This exercise finds the strain along [110] under uniaxial stress giving CsPbCl3 (cubic perovskite) a mean nearest-neighbour distance of 3.0675 Å, within 0.0006 Å. All runs are r2SCAN calculations in VASP 6.6.1. The calculations can be set up for the following settings and no others: 0, +1, +2 and +3 %.

The first run, at 0 %, gives 3.0719 Å. The first result, taken at an end of the range, was too high. This leaves only one direction open. Running with +1 % gives 3.0674 Å. This meets the target of 3.0675 Å within the tolerance, and the search stops. Interpolated between the runs, 3.0675 Å corresponds to about +0.98 %.